**Finding the strain along [001] under uniaxial stress that gives Si2C3 (I-4m2) a chosen minimum direct gap**

Suppose we need the minimum direct gap of Si2C3 (I-4m2) to be 1.67 eV, within 0.01 eV. We find the strain along [001] under uniaxial stress that achieves this by calculating with LDA in VASP at one setting after another. Keep in mind that a different method, r2SCAN, was used to relax the crystal structures before these calculations were done. The available settings are -2.4, -1.2, 0, +1.2 and +2.4 %. Any answer therefore has to be one of these values.

The first run, at 0 %, gives 1.55 eV. The value is too low so far. Since one result says nothing about the direction, we try a second setting, +1.2 %, and obtain 1.61 eV. From a linear estimate based on the last two runs, about +2.4 % should reach the target. The closest setting available is +2.4 %, giving 1.67 eV. That is close enough to the target of 1.67 eV, and no further runs were needed. In total the search took three runs.